# Finding the share of Mo replaced by Sn at which WMoS4 (P-6m2) reaches a chosen volume per atom

This part asks at which share of Mo replaced by Sn the volume per atom of WMoS4 (P-6m2) comes to 17.992 Å³, with a tolerance of 0.100 Å³. To answer this, calculations were run with PBE+D3(BJ) in the unnamed plane-wave code. No settings other than 0, 25, 50, 75 and 100 % can be used in the calculations.

The search starts at 0 %, where the result is 17.370 Å³. Since the first result was too low and it came from the setting at the very end of the range, the search had to move in the only direction left. This led to 50 %, which gave 18.630 Å³. A linear estimate from the last two runs gives about 25 %. The next run is therefore made at 25 %, the nearest available setting, and gives 17.972 Å³. With this value inside the tolerance, the search is finished.